Candidate by candidate, PBE calculations in VASP test 12 crystals that contain mercury for a formation energy within 0.040 eV/atom of -0.407 eV/atom. The following table collects the mean nearest-neighbour distance of each candidate, as known from earlier calculations.

| candidate | structure | mean nearest-neighbour distance (Å) |
|---|---|---|
| RbCd2Hg2As3 | P-4m2 | 2.8853 |
| LaNiHgSi | Cmmm | 2.5971 |
| Mg2BeHg2Te5 | R3m | 2.7282 |
| Cd3HgS4 | Pm | 2.5717 |
| Cs2CdHgF6 | Fm-3m | 2.4761 |
| ZnCd2HgSe4 | P3m1 | 2.6157 |
| Be2Hg2SeS3 | P3m1 | 2.2943 |
| Ni3HgC | Pm-3m | 2.1028 |
| Ag2Hg | P6/mmm | 2.8328 |
| CuHgC2O6 | R-3 | 1.4934 |
| Cd5Hg3Te8 | Cm | 2.8694 |
| MgHg2O3 | Cmc2_1 | 2.0892 |

For crystals that contain mercury, earlier results link the two properties: where the mean nearest-neighbour distance is larger, the formation energy is mostly higher too. That pattern steers the search.

LaNiHgSi goes first, with a formation energy of -0.505 eV/atom. Since the value lies below the target, we choose ZnCd2HgSe4 for its larger mean nearest-neighbour distance, 2.6157 Å. Its result is -0.513 eV/atom. Here the rule of thumb fails: ZnCd2HgSe4 lands further from the target, and the mean nearest-neighbour distance proves only a rough guide. The search continues. To raise the value, we try Mg2BeHg2Te5, with a mean nearest-neighbour distance of 2.7282 Å, which is larger. It returns -0.418 eV/atom. With that, the search finds its crystal and ends.